To find a crystal among 13 crystals that contain silicon with a density of 6.802 g/cm³ to within 0.300 g/cm³, sequential PBEsol calculations were carried out in VASP 6.6.1. The mean atomic mass, already known for every candidate, is listed in the following table.

| candidate | mean atomic mass (u) |
|---|---|
| Si4Ge2Pb3C5 (Cm) | 67.1 |
| Mg2HfSiO6 (R3) | 35.1 |
| Hf2SiPbO8 (Imm2) | 60.0 |
| Co5PdSiGe2 (Amm2) | 63.8 |
| SiPbC2 (Pmm2) | 64.8 |
| TiCo2RuSi8 (Pmmm) | 41.0 |
| Co2Pt2SiSn3 (Pm) | 111.5 |
| Si3C (P-3m1) | 24.1 |
| SnSiO4 (P312) | 35.1 |
| Zr2TiVSi4 (Pmm2) | 49.2 |
| NiSi (C2) | 43.4 |
| W3Si2Ge4 (Fmm2) | 99.8 |
| Zr2TiSiO8 (I-4m2) | 32.2 |

Candidates were chosen according to earlier findings for crystals that contain silicon, in which a higher mean atomic mass mostly accompanied a higher density. The first candidate was Co2Pt2SiSn3, with a calculated density of 10.899 g/cm³. The value lay above the target, and the search moved to a lower mean atomic mass. The candidate Si4Ge2Pb3C5, with a mean atomic mass of 67.1 u, gave 6.672 g/cm³. The result met the target of 6.802 g/cm³ within the tolerance, and this crystal was taken as the one sought.